Strain along [100] under uniaxial stress required for a target uniaxial stress in Ba2CaHf3O9 (Amm2)

This memo describes a search for the strain along [100] under uniaxial stress at which Ba2CaHf3O9 (Amm2) has a uniaxial stress of 3.59 GPa, within 0.70 GPa. Each run is a calculation with PBE in VASP 6.6.1. The available settings are limited to -2.4, -1.2, +1.2 and +2.4 %, and no runs are possible between or beyond them.

A first run at -1.2 % gives -3.51 GPa. With the result too low, the choice of the next setting follows from the fact that more stretching needs more tensile stress. Running +1.2 % gives 3.17 GPa. The value falls within the tolerance of the target, which completes the search in two runs.